Calculations with optB86b-vdW in VASP are used to find at which pressure the effective electron mass of H3C4S2NO (P-1) comes to 0.82 mₑ, within 0.01 mₑ. Structural relaxation preceded these calculations and was done with HSE06+D3. Runs could be performed at 0, 0.5, 1 and 1.5 GPa and at no other settings.

The search begins at 1 GPa, which gives 0.89 mₑ. This is too high, and one run does not show which way to go, so a second run is made at 0.5 GPa. It gives 0.97 mₑ.

The last two runs, joined by a straight line, point to about 1.44 GPa. The closest available setting, 1.5 GPa, gives 0.82 mₑ. Since this is within the tolerance of the target value, the search was complete after three runs.